The ionisation energy of 8 films with (010) faces is calculated one candidate at a time, with PBEsol in VASP, until one comes within 0.100 eV of 5.177 eV. The crystal structures were relaxed beforehand with PBE, a different method from the one used for these values.

The candidates and their band gaps, taken from earlier calculations, are as follows.

\begin{tabular}{lrrr}
\hline
candidate & crystal structure & film & band gap (eV) \\
\hline
Mg3Zn4Cd2O9(010) & – & 15 Å, Cd at the surface & 0.84 \\
Sn3Te2(010) & P2\_1/m & 4.0 Å & 0.27 \\
TeO2(010) & P2\_12\_12\_1 & 7.7 Å & 2.97 \\
YTaO4(010) & P2/c & 5.5 Å & 4.61 \\
SiGe(010) & Imm2 & 11.9 Å, H-capped & 0.94 \\
Si7Ge(010) & Cmm2 & 14.2 Å, H-capped & 0.40 \\
SiGeO4(010) & Cc & 13.3 Å & 2.59 \\
SiGe3Sn2(010) & Cm & 8.5 Å, H-capped & 0.91 \\
\hline
\end{tabular}

Earlier results for films with (010) faces show that a larger band gap mostly goes with a higher ionisation energy. This tendency guided the choice of candidates. For the first candidate, SiGeO4(010), the ionisation energy comes out as 7.496 eV. The result lies above the target, so Si7Ge(010), whose band gap is smaller at 0.40 eV, is calculated next. It yields 4.425 eV. From the last two results, a linear estimate gives a band gap of roughly 0.94 eV. The nearest remaining candidate, SiGe(010), has 0.94 eV and gives 4.476 eV. The search ended without a result. On the evidence of the computed values and the rule that guided the selection, the sought crystal would have a band gap between 0.94 eV and 2.59 eV, but none of the remaining untried candidates falls within that range. The closest value obtained was that of SiGe(010), at 4.476 eV.